**Maximum zone-centre phonon frequency without LO shift across crystals of three elements: search for a target value**

Goal: among 8 crystals of three elements, find one with a maximum zone-centre phonon frequency without LO shift of 428 cm⁻¹ within 10 cm⁻¹. Each candidate is calculated in turn with PBE using the unnamed plane-wave code. Known values of mean atomic mass for the candidates are as follows.

| candidate | structure | mean atomic mass (u) |
|---|---|---|
| Zr3HfO8 | C2/m | 48.3 |
| YGa2N3 | P-3m1 | 45.1 |
| Al4CoAg | R-3m | 45.8 |
| PtIrSi2 | Pmn2_1 | 110.9 |
| NaGdO2 | I4_1/amd | 53.1 |
| Ni3Se2S | Cmcm | 61.0 |
| ScNbC2 | R-3m | 40.5 |
| CsAuI3 | I4/mmm | 142.1 |

The choice is guided by earlier results for crystals of three elements: where the mean atomic mass is higher, the maximum zone-centre phonon frequency without LO shift is mostly lower.

1. First up: Zr3HfO8, with a maximum zone-centre phonon frequency without LO shift of 752 cm⁻¹.
2. Since the result exceeds the target, PtIrSi2 follows, with a higher mean atomic mass of 110.9 u, and yields 435 cm⁻¹.

This crystal is the one sought, matching 428 cm⁻¹. The search ends after two runs.